## Setting the band gap of AlInSbP (P-4m2) by adjusting the strain along [100] under uniaxial stress

The aim is to find the strain along [100] under uniaxial stress at which the band gap of AlInSbP (P-4m2) equals 0.546 eV to within 0.010 eV. I use r2SCAN calculations carried out with VASP 6.6.1. Before these calculations, I relaxed the crystal structures with a different method, PBEsol. The settings available to me were -3, -2, -1 and 0 %, and I have no results in between.

I begin at -3 %, where I find 0.299 eV.

My first result, obtained at one limit of the settings, was below the target. With only one direction left to explore, I ran -2 % next and obtained 0.408 eV.

Following a straight line through the last two runs, the target should lie near -0.7 %. The nearest available setting, -1 %, gives 0.492 eV.

A straight line through the last two runs reaches the target at about -0.4 %. The nearest available setting is 0 %, which gives 0.550 eV.

The result agrees with 0.546 eV within the tolerance, which concluded the search. In total I made four runs.